This section asks which strain along [001] under uniaxial stress gives Li2Se (antifluorite) a transverse strain of -0.186 %, within 0.040 %. Each run is a PBEsol calculation in GPAW. The calculations are limited to a fixed set of settings, namely -1.6, -0.8, +0.8 and +1.6 %.

Our first run is at -0.8 % and gives 0.180 %. So far the value is too high. Since a crystal that is stretched in one direction usually shrinks across it, the next run moves to the side that this points to, with +0.8 %, and gives -0.176 %. That is within the tolerance, so the search stops here.